Which of 10 crystals that contain gallium has a shear modulus of 30.49 GPa, within 3.00 GPa? We calculated the shear modulus for one candidate at a time with r2SCAN in the unnamed plane-wave code. Previous calculations provide the formation energy for every candidate, listed below.

| candidate | formation energy (eV/atom) |
|---|---|
| GaInSbP (R3m) | -0.311 |
| AlGaInSb3 (Cm) | -0.241 |
| AlGaInAs3 (Cm) | -0.484 |
| Ga3InN4 (P3m1) | -0.451 |
| Al4GaIr5 (P4/mmm) | -0.911 |
| Ga4GeSb2Se (I-42m) | -0.267 |
| GaNiCu (P3m1) | -0.010 |
| MnGaNiRh (Pmmm) | -0.508 |
| Sc5GaN6 (P-3m1) | -1.846 |
| GaIn2B3P3N3 (P31m) | -0.332 |

The choice is guided by earlier results for crystals that contain gallium: in these, a higher formation energy usually comes with a lower shear modulus. The search starts with GaInSbP, giving 34.38 GPa. The result is above the target, so we moved to Ga4GeSb2Se, whose formation energy is higher at -0.267 eV/atom. It gives 34.39 GPa. The rule of thumb fails for Ga4GeSb2Se, whose result moved away from the target. Clearly the formation energy is not the whole story, and the search continues. With the result too high, AlGaInSb3 is chosen for its higher formation energy of -0.241 eV/atom. It yields 29.33 GPa. This is the crystal sought, so the search ends here.